**Finding the shear strain between [001] and [100] that gives MgSiAs2 (I-42d) a chosen band gap**

The question now is at which shear strain between [001] and [100] the band gap of MgSiAs2 (I-42d) reaches 1.04 eV, to within 0.01 eV. I answer it with PBEsol calculations in the unnamed code. My calculations are limited to the following settings: 0, +1.8, +3.6 and +5.4 %.

The first run, at +5.4 %, gives 0.93 eV. My first run used a setting at one end of the range, and the value came out too low. That leaves settings on one side only, so I try +1.8 % next, which gives 1.04 eV. This is close enough to the target of 1.04 eV, and the search ends after two runs.